Y3InN4 (Pmmm): setting the volume per atom by changing the share of Y replaced by Al

This search looks for the share of Y replaced by Al at which the volume per atom of Y3InN4 (Pmmm) comes to 11.4 Å³, within 0.2 Å³. Each run uses PET-OMAD-S in UPET 0.3.1. Only the values 0, 33.3, 66.7 and 100 % can be sampled in the calculations.

A first run at 100 % yields 9.5 Å³.

Run one used the outermost setting, and the value came out too low. The remaining settings are all on one side. The search moved to 66.7 %. This run gave 11.3 Å³. The value is within the tolerance. No further runs are needed. The search took two runs.